We look for a volume per atom of 28.66 Å³, within 0.70 Å³, among 9 crystals of two elements. The candidates are calculated one after the other with PET-OMAD-S, run in UPET. We start from what is known. The following table lists the mean atomic mass of each candidate.

```
candidate    structure  mean atomic mass (u)
ZnCu            P4/mmm                    64
LuSe          wurtzite                   127
SiO2          P4_2/mnm                    20
TiB               Pnma                    29
AuC6            P6/mmm                    38
MoN        zinc blende                    55
SiSn               R3m                    73
BaBi3       Cu3Au type                   191
CdS             P6_3mc                    72
```

In earlier results for crystals of two elements, crystals with a higher mean atomic mass mostly show a larger volume per atom. The choice of candidate follows this trend.

The first candidate is MoN, which gives 12.17 Å³. The result falls short of the target. So we look for a higher mean atomic mass and take LuSe, with 127 u. Its result is 28.46 Å³. This crystal meets the target of 28.66 Å³. The search took two runs.